Question: which of 10 rhenium-doped crystals has a substitution energy of 0.980 eV, within 0.200 eV? The substitution energy is calculated with r2SCAN in the unnamed plane-wave code, one candidate at a time. Earlier calculations already provide the distances to the site's neighbours of the candidates, shown here:

```
candidate  crystal structure                      defect  mean distance to neighbours (Å)
Ge                   diamond  Re-doped, cell of 32 atoms                             2.41
W2B                   I4/mcm  Re-doped, cell of 24 atoms                             2.75
WN                   WC type  Re-doped, cell of 36 atoms                             2.38
ZnS                   P6_3mc  Re-doped, cell of 48 atoms                             2.32
MgO                rock salt  Re-doped, cell of 54 atoms                             2.18
MoN                   P6_3mc  Re-doped, cell of 32 atoms                             2.16
In2S3                   R-3c  Re-doped, cell of 30 atoms                             2.41
SnS                     Pnma  Re-doped, cell of 32 atoms                             2.37
RuSi                   P2_13  Re-doped, cell of 32 atoms                             2.70
Ta3N5                   Cmcm  Re-doped, cell of 48 atoms                             2.07
```

Since a larger distance to the site's neighbours has mostly meant a lower substitution energy for rhenium-doped crystals in earlier results, the next candidate is picked by its distance to the site's neighbours.

Starting with Re-doped W2B, the calculated substitution energy is 0.076 eV. Since the result falls short of the target, the next candidate is chosen with a smaller distance to the site's neighbours. This is Re-doped RuSi, with a distance to the site's neighbours of 2.70 Å, and its calculation yields 0.942 eV. That matches the target of 0.980 eV, so this is the crystal sought, found after two runs.